This search looks for the biaxial strain in the (10-10) plane at which the density of Sc3AlN4 (R-3m) equals 4.25 g/cm³, with a tolerance of 0.01 g/cm³. The calculations are done with PBEsol in VASP. No setting other than -0.75, 0, +0.75 and +1.5 % is available for a run.

Run one is made at 0 % and gives 4.32 g/cm³. The current result is too high, and stretching a crystal usually lowers its density. This points to +0.75 % as the next setting. The run there gives 4.27 g/cm³. The last step went the right way but not far enough. The next run, at +1.5 %, gives 4.22 g/cm³. The search ends without a match. Settings +0.75 % and +1.5 % are neighbours, and their results bracket the target of 4.25 g/cm³. Neither is within the tolerance. The nearest result is 4.27 g/cm³, from +0.75 %. Linear interpolation places the target at about +1.05 %.